We look among 12 crystals of space group Pm that contain phosphorus for a volume per atom of 27.34 Å³, within 0.20 Å³. The volume per atom is computed for a single candidate at a time, using GFN1-xTB in tblite. We already know the mean atomic mass of all candidates. Here it is.

| candidate | mean atomic mass (u) |
|---|---|
| In8As3P5 | 81.1 |
| Al8As3P5 | 37.2 |
| AlGa2In3P6 | 58.1 |
| Al2Ga2AsP3 | 45.2 |
| Ga8As3P5 | 58.6 |
| In8As7P | 92.1 |
| Al4GaInB2P8 | 35.1 |
| Al7GaP8 | 31.6 |
| In2AsP | 83.9 |
| Al2In2AsP3 | 56.4 |
| ScAl2GaP4 | 36.6 |
| AlGa2InP4 | 50.6 |

The choice follows a trend seen in earlier results for crystals of space group Pm that contain phosphorus. In these crystals, the volume per atom mostly rises with the mean atomic mass. A higher mean atomic mass usually means a larger volume per atom.

First up is Ga8As3P5, with a volume per atom of 23.00 Å³. To bring the value up, we need a higher mean atomic mass. In8As7P has 92.1 u and gives 27.90 Å³. Draw a straight line through the last two points. It reaches the target at a mean atomic mass of roughly 88.3 u. In2AsP, at 83.9 u, is the closest match left. It gives 27.25 Å³. That is close enough to 27.34 Å³. The search among the crystals ends here.